**Screening crystals that contain platinum by net spin moment per atom**

Target: a net spin moment per atom of 2.1 μB, within 0.1 μB. Candidates: 11 crystals that contain platinum. Method: PBEsol in SIESTA, one calculation per candidate.

The table below shows each candidate's volume per atom, as found in earlier calculations.

| candidate | structure | volume per atom (Å³) |
|---|---|---|
| CoPt | P4/mmm | 12.94 |
| Co3Pt2 | C2/m | 12.48 |
| MgTiPt2 | P4/mmm | 15.23 |
| MnFePt2 | I-4m2 | 13.88 |
| Ni2PdPt | C2/m | 12.85 |
| Fe3Pt | Cu3Au type | 12.49 |
| CoNiPt2 | P3m1 | 13.08 |
| Co3NiPdPt | Pmm2 | 12.07 |
| Fe5Co4Pt | P4/mmm | 11.53 |
| AlCoNiPt | Pmmm | 12.31 |
| CoCu4Pt | R-3m | 14.32 |

In earlier results for crystals that contain platinum, a smaller net spin moment per atom mostly came with a larger volume per atom, so the volume per atom serves as a guide. For the first candidate, MnFePt2, the calculated net spin moment per atom is 1.8 μB. Too low, so the next pick has a smaller volume per atom. That is CoNiPt2, at 13.08 Å³, and it comes out at 0.8 μB. Here the rule of thumb fails: CoNiPt2 lands further from the target. Volume per atom is clearly only part of the picture. The search continues. Since the value falls short, we turn to Fe5Co4Pt, with a smaller volume per atom of 11.53 Å³. The result is 2.1 μB. That matches 2.1 μB closely enough, so this crystal is the one.